Share of Ga replaced by Al and the volume per atom of GaP (zinc blende)

Using PBEsol in VASP 6.6.1, I searched for the share of Ga replaced by Al at which GaP (zinc blende) has a volume per atom of 20.297 Å³, within 0.020 Å³. The answer has to come from runs at 0, 25, 50, 75 and 100 %, as I cannot run at any other setting.

A first calculation at 100 % gives 20.473 Å³. My first run used a setting at one end of the range, and its value came out too high. That leaves only the settings on one side, so I ran 50 % next. It gives 20.291 Å³. I accepted this value, since it lies within the tolerance, and made no further runs.